Calculations with PBE in the unnamed plane-wave code are used to identify, among 12 crystals that contain barium, a crystal with a shear modulus of 91.6 GPa, within 3.0 GPa. Candidates are taken one at a time. For each candidate, the formation energy has been determined in earlier calculations:

| candidate | structure | formation energy (eV/atom) |
|---|---|---|
| Ba3ZrRu2O9 | P-3m1 | -2.29 |
| Ba2TiTaO6 | P4/mmm | -3.02 |
| BaCa3Zn2N4 | Amm2 | -0.54 |
| BaHfTi2O6 | P4/mmm | -2.69 |
| KBa3Ru2O9 | P6_3/mmc | -1.83 |
| BaZrAg2Te4 | Cmm2 | -0.75 |
| Ba3ZrNb2O9 | P-3m1 | -2.98 |
| BaSrPb2O6 | P4/mmm | -1.61 |
| Ba2Hf2S3O3 | Fmmm | -2.50 |
| BaSrHfTiO6 | Pmmm | -3.20 |
| Ba3Zr2SnO9 | Cmmm | -2.93 |
| BaCaGa4P4 | P-3m1 | -0.66 |

In selecting candidates, use was made of the observation that crystals that contain barium with a higher formation energy mostly have a lower shear modulus, according to earlier results. The first calculation, for BaCaGa4P4, yields a shear modulus of 43.3 GPa. The value falls short of the target. The next candidate therefore has a lower formation energy: Ba3ZrRu2O9, at -2.29 eV/atom, which gives 90.9 GPa. Its value lies within the tolerance, and it is thus the crystal sought.